Matching a wanted maximum zone-centre phonon frequency without LO shift among crystals that contain iridium

The task is to find, among 13 crystals that contain iridium, one with a maximum zone-centre phonon frequency without LO shift of 150.82 cm⁻¹ within 10.00 cm⁻¹. The maximum zone-centre phonon frequency without LO shift is calculated with PBE in CP2K 2026.2, candidate by candidate.

Earlier calculations have already provided the mean nearest-neighbour distance of every candidate:

| candidate | mean nearest-neighbour distance (Å) |
|---|---|
| AlCuIr (Pmmm) | 2.521 |
| PtIrWMo (Pmm2) | 2.752 |
| CoIrSi2 (P4/mmm) | 2.460 |
| InIr (CsCl type) | 2.826 |
| Al3Ir (Cu3Au type) | 2.736 |
| IrRu (P4/mmm) | 2.709 |
| IrMoSi (half-Heusler) | 2.533 |
| PdIrSi2 (Pmm2) | 2.462 |
| IrSi (P2_13) | 2.482 |
| TiAlIrRu (P4mm) | 2.625 |
| LiZn2Ir (Heusler) | 2.620 |
| ScIrSi3 (I4mm) | 2.453 |
| PdIrGe (P4/nmm) | 2.457 |

In earlier results for crystals that contain iridium, the maximum zone-centre phonon frequency without LO shift is mostly lower where the mean nearest-neighbour distance is larger. This is used to pick candidates.

Run 1, ScIrSi3: 447.40 cm⁻¹.

Too high. We move to a larger mean nearest-neighbour distance and take InIr (2.826 Å), which gives 153.08 cm⁻¹.

That matches the target of 150.82 cm⁻¹, so this crystal is the one sought. The search ends after two runs.